We sought, among 14 crystals of space group P4mm, a crystal with a Debye temperature of 520.35 K to within 10.00 K. Candidates were calculated one after another with MACE-MPA-0 using MACE.

The known values of the mean atomic mass for the candidates are given in the following table.

```
candidate,mean atomic mass (u)
AlNiCuRu,62.6
FeNi2Pt,92.1
MnFe7Ni5Pt,66.7
MnCu3Sb2,81.5
TiWSi2Ge2,72.2
FeNi4Cu2Pt,76.6
Sr2Pd4SbAs2P,90.3
TiNbPb2O6,65.1
Ta3W3N4,115.0
LaY7H8O8,37.4
SrZrRu2Si2,72.9
BaCaNb2O6,45.9
CoCu2Mo,70.5
HfAlCoRh,91.8
```

Earlier results for crystals of space group P4mm show that those with a higher mean atomic mass mostly have a lower Debye temperature. This trend was used to guide the choice among the candidates. The calculation for MnFe7Ni5Pt, taken first, gives 442.03 K. As the result falls short of the target, we turned to a crystal with a lower mean atomic mass, namely BaCaNb2O6 (45.9 u), which yields 473.53 K. To raise the result, we selected a crystal with a lower mean atomic mass: LaY7H8O8, at 37.4 u. Its calculation yields 524.94 K. As this value matches the target within the tolerance, the search ends with this crystal, after three runs in total.